Calculations with PBEsol in VASP are used to find the strain along [0001] under uniaxial stress at which the uniaxial stress of Co3Pd (P-3m1) equals 4.32 GPa within 1.00 GPa. Only the settings -3, -1.5, +1.5 and +3 % are available for calculation, and no values in between can be run.

Starting at +3 %, the result is 9.17 GPa. It is known that more stretching needs more tensile stress. Because the current value is too high, the next run used +1.5 % and obtained 4.83 GPa. This is within the tolerance. The search is complete after two runs.